The target is a mean nearest-neighbour distance of 2.726 Å for PtMo (WC type), within 0.003 Å, and the setting to find is the biaxial strain in the (0001) plane. The runs used PBEsol in VASP. Runs are possible only at -3, -2, -1 and 0 %.

The first run, at 0 %, gives 2.756 Å. The value so far is too high. Since stretching a crystal usually moves its atoms apart, the next run was -2 %, which gave 2.724 Å. The result is within the tolerance. The search is finished after two runs.